Finding a crystal with a given minimum direct gap among crystals of four elements

We look for a crystal with a minimum direct gap of 1.58 eV, allowing 0.10 eV. There are 11 candidates, all crystals of four elements. The calculations use r2SCAN in VASP, one candidate at a time.

Earlier calculations give the mean nearest-neighbour distance of each candidate. The table lists them.

| candidate | structure | mean nearest-neighbour distance (Å) |
|---|---|---|
| YSc3In2N6 | Amm2 | 2.254 |
| Cd7Te5SeS | Cm | 2.720 |
| Al2CuAuS4 | I-4 | 2.297 |
| Ba2HgB2O6 | R-3m | 1.732 |
| NaCNO | R3m | 1.504 |
| LaYMgO4 | I4mm | 2.072 |
| K2VAgS4 | Fddd | 2.490 |
| NaCaBO3 | C2/c | 1.728 |
| ScGe2SbTe5 | Cm | 2.798 |
| RbScTiO4 | I4mm | 2.119 |
| CaHfPb2O6 | P4mm | 2.147 |

Earlier results for crystals of four elements show that a larger mean nearest-neighbour distance mostly goes with a smaller minimum direct gap. We use this to choose.

First candidate: Ba2HgB2O6. Result: 2.20 eV.

Too high. Next is LaYMgO4, whose mean nearest-neighbour distance is larger (2.072 Å). The result is 3.33 eV.

LaYMgO4 went the wrong way, against the rule of thumb. The mean nearest-neighbour distance alone does not decide the result. We continue. A crystal with a larger mean nearest-neighbour distance was needed after this high value, and K2VAgS4, at 2.490 Å, was calculated, giving 1.64 eV.

So this is the crystal we wanted. It meets 1.58 eV.